## Step by step: screening crystals of four elements for their mean nearest-neighbour distance

The task is to pick, from 9 crystals of four elements, the one whose mean nearest-neighbour distance is 2.60 Å within 0.03 Å. We work through the candidates one by one, using PBEsol in Quantum ESPRESSO 7.5.

Each candidate's mean atomic mass is known in advance and appears in the table.

```
candidate,structure,mean atomic mass (u)
ScAlBN3,P3m1,20.79
Mg4Te2SeS,Amm2,57.93
Hf2Si2PCl,P4mm,79.93
LaTi2TaO8,I-4m2,45.30
ZrTi2MoN4,R3m,42.37
ScAl2InO6,P-3m1,30.97
TaAsSe2O2,Cmmm,74.30
ZrVWC2,R3m,70.01
Ta2VMoO6,R3,60.48
```

Among crystals of four elements, earlier results show that the mean nearest-neighbour distance is mostly larger when the mean atomic mass is higher. This guides our choice of candidate. Starting with LaTi2TaO8, we get a mean nearest-neighbour distance of 1.88 Å. The result is below the target. Following the rule of thumb, we move to a higher mean atomic mass and choose Hf2Si2PCl (79.93 u), which gives 2.61 Å. This is within the tolerance of the target, so this crystal is the one we were looking for.